At which pressure does the volume per atom of KLaHf2O6 (P4/mmm) come to 13.660 Å³, within 0.020 Å³? The question is addressed by calculations with r2SCAN+D3(BJ)-ATM, carried out in the unnamed plane-wave code. Calculations are available only at 0, 1.5, 3 and 6 GPa, so the question can be answered only for these settings.

The search begins at 0 GPa, where the result is 13.764 Å³. Given that pressure lowers the volume per atom, and that the present value is too high, the setting 1.5 GPa follows. Its result is 13.653 Å³. In total two runs were needed, as this result falls within the tolerance. Between the runs, interpolation gives about 1.41 GPa as the setting for exactly 13.660 Å³.